The elastic constant C33 of WSi2 (I4/mmm) is to be brought to 580.0 GPa, within 4.0 GPa, by choosing the pressure. The calculations use VASP with PBEsol. Calculations can be done at 0, 2.5, 5 and 10 GPa and at no other setting.

The search begins at 10 GPa, with a result of 641.0 GPa. A value that is too high at the outermost setting leaves a single direction open. The search therefore continues with 5 GPa and obtains 601.4 GPa. By a linear estimate from the last two runs, the target lies at about 2.3 GPa. The next run is at 2.5 GPa, the nearest available setting, and gives 581.0 GPa. This agrees with 580.0 GPa to within the tolerance, and the search is complete.